Selection among crystals of three elements by elastic constant C11

Among 10 crystals of three elements, we seek a crystal whose elastic constant C11 equals 114 GPa to within 3 GPa. Candidates are calculated one after the other with PBEsol, using GPAW 26.7.0.

The volume per atom of each candidate is known from earlier calculations and is listed in the following table.

```
candidate	volume per atom (Å³)
SrSiAs2 (I-42d)	24.8
Zn4Te3Se (P-43m)	26.3
GaTlSb2 (P-4m2)	32.2
Ca2MgTe3 (P-3m1)	29.3
CaCdAu2 (Heusler)	20.3
YPtBi (half-Heusler)	24.4
NaSnN (P6_3mc)	17.2
AlInP2 (P-4m2)	22.7
Al2SbAs (P3m1)	25.9
Sc5InN6 (P4/mmm)	11.4
```

For crystals of three elements, previous calculations indicate that the elastic constant C11 is mostly lower where the volume per atom is larger. The candidates are selected on this basis.

For Ca2MgTe3, the first candidate, the calculation gives 75 GPa.

Too low a result calls for a smaller volume per atom. The candidate Zn4Te3Se, at 26.3 Å³, gives 74 GPa.

Against the expected tendency, Zn4Te3Se lies further from the target than the previous candidate. The volume per atom is thus not the only factor, and the search goes on. Since the value is too low, the search moves to a smaller volume per atom and takes YPtBi (24.4 Å³), which yields 160 GPa.

A straight line through the last two results places the target at a volume per atom of about 25.4 Å³. Of the remaining candidates, Al2SbAs comes nearest (25.9 Å³), and it gives 108 GPa.

By a linear estimate, the target corresponds to a volume per atom of about 25.7 Å³. The candidate nearest to this, SrSiAs2 at 24.8 Å³, yields 115 GPa.

This crystal is therefore the one sought, and the search ends.